### Finding the biaxial strain in the (001) plane that gives Cr2FeO4 (spinel) the wanted volume per atom

Task: find the biaxial strain in the (001) plane at which the volume per atom of Cr2FeO4 (spinel) reaches 10.149 Å³, within 0.020 Å³. We answer this with PBEsol calculations in the unnamed plane-wave code. Only the settings -2, -1, 0, +1 and +2 % can be used for the runs.

First we calculate at −2 %. This gives 9.923 Å³. The value so far is too low. Since stretching a crystal usually gives it more volume, we move to −1 %. It gives 10.013 Å³.

The result moved toward the target but did not reach it. So we go on to +1 % and get 10.183 Å³. The target lies between the results at −1 % and +1 %. So we try 0 %, which lies between them. The result is 10.100 Å³. We stop here. The target of 10.149 Å³ lies between the values from 0 % and +1 %, and no setting lies between them. Both values are outside the tolerance. +1 % comes closest with 10.183 Å³. Interpolation gives an estimate of about +0.6 %.